Finding the biaxial strain in the (110) plane at which Ga2HgSe4 (I-4) reaches a target minimum direct gap

At which biaxial strain in the (110) plane does the minimum direct gap of Ga2HgSe4 (I-4) reach 1.80 eV, within 0.01 eV? We answer this with GLLB-SC calculations in GPAW. The structures used here come from an earlier relaxation with r2SCAN. Only a fixed set of settings can be used. These are -3, -2, -1 and 0 %.

We start at 0 %. The result is 1.84 eV. The first run used the setting at one end of the range, and its result was too high. Only settings on one side remain. The next run uses −1 % and gives 1.80 eV. The result lies within the tolerance of the target value. We stop.